The strain along [0001] under uniaxial stress at which AlGa2N3 (P3m1) reaches the wanted minimum direct gap

The question was at which strain along [0001] under uniaxial stress the minimum direct gap of AlGa2N3 (P3m1) reaches 2.261 eV, to within 0.010 eV. I've tried to answer it with LDA calculations in CP2K. Bear in mind that the only settings available for runs are 0, +0.8, +1.6 and +2.4 %.

I started at +1.6 %, which gave 2.330 eV.

Since the result is above the target and one run says nothing about the direction, I ran a second calculation at 0 %, which came to 2.466 eV.

A straight line through the last two runs reaches the target at about +2.41 %. The nearest available setting is +2.4 %, which gave 2.255 eV.

That falls within the tolerance, so no further runs were needed.